The question here is which of 14 crystals of four elements has a minimum direct gap of 1.8 eV, within 0.1 eV. The minimum direct gap is calculated with TASK in VASP 6.6.1, one candidate at a time. The geometries used here come from an earlier relaxation with r2SCAN. The following table gives the known mean atomic mass for every candidate.

| candidate | mean atomic mass (u) |
|---|---|
| ScZnCuSe3 (Cm) | 68 |
| Zn3Hg2SeS4 (I-4m2) | 80 |
| Al3GaAsP3 (Pmm2) | 40 |
| YScC3N6 (Cm) | 23 |
| Al2InAsP2 (Cm) | 51 |
| InGaZnO4 (R3m) | 45 |
| CuSiAsS (R3m) | 50 |
| MgCd2Se2S (P3m1) | 73 |
| AlIn3As2P2 (R3m) | 73 |
| SrGaSiH (P3m1) | 47 |
| Ga3InAs2P2 (P3m1) | 67 |
| Li4SiGeS6 (P1) | 27 |
| Mg2ZrTiO6 (P4/mmm) | 28 |
| Sc2Al2InN5 (C2/m) | 33 |

Earlier results help here. Among crystals of four elements, those whose mean atomic mass is higher mostly have a minimum direct gap that is smaller, and this guides the choice. Starting with Ga3InAs2P2, we obtain 1.0 eV. Since the result is too low, we move to SrGaSiH, whose mean atomic mass of 47 u is lower. Its result is 1.8 eV. It matches the target of 1.8 eV, and the search stops with this crystal.